### AlAs (wurtzite): ionisation energy controlled by thickness of a film with (10-10) faces

For AlAs (wurtzite), the thickness of a film with (10-10) faces is sought at which the ionisation energy equals 5.37 eV within 0.01 eV. All runs use WC in GPAW 26.7.0. All structures were first relaxed with PBEsol. The data cover the settings 6.9, 10.4, 13.9 and 17.4 Å and no others.

A first calculation at 17.4 Å returns 5.34 eV. Too low a value at the very first setting, which lies at one end of the range, leaves settings on one side only. Of these, 10.4 Å is tried next and gives 5.37 eV. That result meets the target of 5.37 eV within the tolerance, so no further runs are needed.